### Which of the films that contain gallium has the wanted band gap

Which of 12 films that contain gallium has a band gap of 2.9 eV, within 0.1 eV? We calculate the band gap for one candidate at a time with PBEsol in GPAW 26.7.0. The following table gives the mean nearest-neighbour distance of the candidates, taken from earlier calculations.

```
candidate,crystal structure,film,mean nearest-neighbour distance (Å)
LiGaS2(010),Pna2_1,15.8 Å,2.30
LiGaSe2(110),I-42d,4.2 Å,2.48
BaGa4Sn(11-20),P3m1,9.5 Å,2.82
Ga5Sb3As2(11-20),R3m,8.4 Å,2.54
AlGa2Sb3(010),Imm2,13.0 Å,2.64
NbGaSi2(001),P2_1,5.0 Å,2.55
GaIn3Sb2As2(010),Cm,4.4 Å,2.57
NaGa4(100),I4/mmm,8.4 Å,2.69
Ga2InSbAs2(100),Imm2,8.4 Å,2.52
AlGaBi2(11-20),P3m1,4.5 Å,2.70
GaCuTe2(110),–,"8 Å, Te at the surface",2.53
LiGaSeS(100),Pmn2_1,7.8 Å,2.34
```

The search is guided by earlier results for films that contain gallium: where the mean nearest-neighbour distance is larger, the band gap is mostly smaller.

The search begins with AlGa2Sb3(010), which gives 0.5 eV. Since the value is below the target, the next choice is LiGaS2(010), whose mean nearest-neighbour distance is smaller at 2.30 Å. The result is 2.9 eV. The result matches the target of 2.9 eV, so this is the crystal sought. The search ends after two runs.